### Reaching a chosen change in volume per atom in TaVO5 (Pm) by adjusting pressure

Our aim is to tune the pressure until the change in volume per atom of TaVO5 (Pm) equals -16.99 % within 0.50 %, with every step computed using PBE in GPAW 26.7.0. The calculations, however, can only be carried out at 5, 10, 15 and 20 GPa, and at no other settings.

A first calculation at 10 GPa returns -10.79 %. Because the value exceeds the target and one point alone does not reveal the trend, we add a run at 15 GPa, which yields -14.27 %.

Drawing a straight line through the two latest results, we expect the target near 18.9 GPa. We therefore run at 20 GPa, the closest setting available, and obtain -16.94 %. With this result inside the tolerance, the search stops, having taken three runs in total.

To close this part, the table below summarizes every run in the sequence in which it was carried out.

```
pressure (GPa)  change in volume (%)
10                            -10.79
15                            -14.27
20                            -16.94
```